At which biaxial strain in the (0001) plane does the electronic permittivity of PbI2 (CdI2 type) reach 6.364, within 0.005? This is determined by calculations with PBE+D3(BJ) in VASP. No settings other than -2.25, -1.5, -0.75 and 0 % were considered in the calculations.

The value obtained in the first run, at 0 %, is 6.270. The extreme setting used first gave too low a value. Consequently, only the settings on one side were left to be tried, and the run with -1.5 % followed, yielding 6.332.

The last two runs, joined by a straight line, place the target at about -2.27 %. At -2.25 %, the nearest setting available, 6.367 is obtained. The target 6.364 is thereby reached within the tolerance, and no further runs were made.